The question was which of 10 crystals of the Cu3Au type has a Young's modulus of 206.3 GPa, to within 8.0 GPa. I calculated the Young's modulus for one candidate at a time with MACE-MPA-0 in MACE 0.3.16. For each candidate, the mean nearest-neighbour distance is known from earlier work, and I've listed it below.

```
candidate,mean nearest-neighbour distance (Å)
LaPb3,3.51
MnNi3,2.53
NbCd3,3.02
NiW3,2.74
AlCo3,2.52
Ni3Pt,2.58
Ti3Ag,2.89
LiPt3,2.73
PdPt3,2.80
SrGa3,3.22
```

Within crystals of the Cu3Au type, earlier results point to a lower Young's modulus for those with a larger mean nearest-neighbour distance in most cases, so I used that as a guide.

1. I started with SrGa3, which came out at 56.3 GPa.
2. Since the result is below the target, I picked Ni3Pt, whose mean nearest-neighbour distance is smaller, at 2.58 Å. It came out at 243.2 GPa.
3. Drawing a straight line through the two latest results gives about 2.71 Å for the mean nearest-neighbour distance. LiPt3, at 2.73 Å, is the nearest of the remaining crystals, and its result was 203.0 GPa.

So this is the crystal in question, and the search ended after three runs.